The aim is to find the biaxial strain in the (001) plane at which the maximum zone-centre phonon frequency without LO shift of FeRh (CsCl type) reaches 221 cm⁻¹, to within 1 cm⁻¹. This is determined from calculations with PBEsol in VASP. The settings open to calculation are limited to -4.5, -3, -1.5 and 0 %.

A first run at 0 % yields 198 cm⁻¹. With the first result too low at an end of the range, only one side of the settings was left to try. Setting −3 % came next and yielded 214 cm⁻¹.

A linear estimate from the last two runs puts the target at roughly −4.3 %. The closest setting available is −4.5 %, and it gives 221 cm⁻¹. The result is within the tolerance, and no further runs are needed.

All runs described above are listed below in the order in which they were carried out.

| strain (%) | max. phonon at Γ, no LO shift (cm⁻¹) |
|---|---|
| 0 | 198 |
| −3 | 214 |
| −4.5 | 221 |